The task is to locate the pressure at which Li3BiS3 (R3c) reaches a volume per atom of 16.012 Å³, with a tolerance of 0.300 Å³. Calculations were done with MACE-MPA-0 in MACE 0.3.16. Runs are available only at 0, 5, 10, 15 and 20 GPa.

Run 1 was made at 0 GPa and gave 20.499 Å³. So far the value is too high, and pressure lowers the volume per atom. On that basis 5 GPa is next. Outcome: 17.722 Å³. Drawing a straight line through the last two results puts the target near 8.1 GPa. At 10 GPa, the nearest setting available, the result is 16.025 Å³. Since this is within tolerance, the search ends after three runs.